**Searching among crystals that contain vanadium for a target maximum atomic orbital moment**

In this section I try to find which of 10 crystals that contain vanadium has a maximum atomic orbital moment of 0.022 μB to within 0.002 μB, calculating the maximum atomic orbital moment of one candidate after another with PBEsol+SOC in VASP. The geometries were not relaxed as part of these calculations, but had been relaxed beforehand with r2SCAN.

The following table summarises the maximum atomic spin moment of each candidate as known from earlier calculations.

<table>
<tr><th>candidate</th><th>structure</th><th>max. spin moment of an atom (μB)</th></tr>
<tr><td>TiVO4</td><td>I4_1md</td><td>0.96</td></tr>
<tr><td>VPb2O4</td><td>I4/mmm</td><td>0.93</td></tr>
<tr><td>VCo2SiGe</td><td>Cmcm</td><td>0.79</td></tr>
<tr><td>HfV3Co4</td><td>Im-3m</td><td>1.08</td></tr>
<tr><td>VAu3</td><td>Cu3Au type</td><td>2.46</td></tr>
<tr><td>HfVF6</td><td>Fm-3m</td><td>2.63</td></tr>
<tr><td>VCo</td><td>CsCl type</td><td>1.21</td></tr>
<tr><td>Ca2VO4</td><td>I4/mmm</td><td>0.70</td></tr>
<tr><td>VCu8</td><td>I4/mmm</td><td>1.84</td></tr>
<tr><td>VPt</td><td>CsCl type</td><td>1.55</td></tr>
</table>

For crystals that contain vanadium, earlier results indicate that a larger maximum atomic spin moment usually goes together with a larger maximum atomic orbital moment. This helped in deciding which candidate to try.

I started with VPb2O4, and its maximum atomic orbital moment comes out as 0.009 μB.

The value is below the target, so the search moves to a candidate with a larger maximum atomic spin moment. This is VCo, whose maximum atomic spin moment is 1.21 μB, and it gives 0.040 μB.

A straight line through the last two results puts the target at a maximum atomic spin moment of about 1.05 μB. Of the remaining candidates, HfV3Co4 comes closest with 1.08 μB, and it gives 0.046 μB.

Contrary to the rule of thumb, the result for HfV3Co4 went away from the target, showing that the maximum atomic spin moment is not all that counts, and so the search carries on. Since the result is too high, I chose a crystal with a smaller maximum atomic spin moment next, namely TiVO4 (0.96 μB), and it gives 0.022 μB.

This value is sufficiently close to the target, so this crystal is the one the search was aiming for.